For Mo2TeSe2S (P3m1), we vary the biaxial strain in the (0001) plane until the density matches 6.865 g/cm³ to within 0.020 g/cm³, calculated with PBE+D3(BJ) in VASP 6.6.1. Only the settings -1.5, -0.75, 0, +0.75 and +1.5 % are admissible for the calculations.

A first calculation at 0 % returns 7.024 g/cm³. The value obtained so far is too high. It is known that stretching a crystal usually lowers its density, so the search moves to +0.75 % and obtains 6.939 g/cm³.

A linear estimate from the last two points places the target near +1.40 %. We run the closest setting, +1.5 %, and obtain 6.859 g/cm³. The search is complete after three runs, since this value matches the target within the tolerance.

All runs described above are listed below in the order performed.

| strain (%) | density (g/cm³) |
|---|---|
| 0 | 7.024 |
| 0.75 | 6.939 |
| 1.5 | 6.859 |